# Finding the biaxial strain in the (010) plane that gives FeNiPdPt (Pmmm) a wanted density

The task: find the biaxial strain in the (010) plane at which FeNiPdPt (Pmmm) has a density of 13.60 g/cm³, to within 0.03 g/cm³. Each run is a PBEsol calculation in VASP 6.6.1. The choice is limited to -4.5, -3, -1.5 and 0 %, the only settings at which runs can be made.

We start at 0 % and get 13.24 g/cm³. The current value is too low. Since stretching a crystal usually lowers its density, we choose −1.5 %, and the result is 13.42 g/cm³.

A straight line through the last two runs reaches the target at about −3.0 %. The nearest available setting is −3 %, which gives 13.61 g/cm³. That is close enough to the target of 13.60 g/cm³, and we are done after three runs.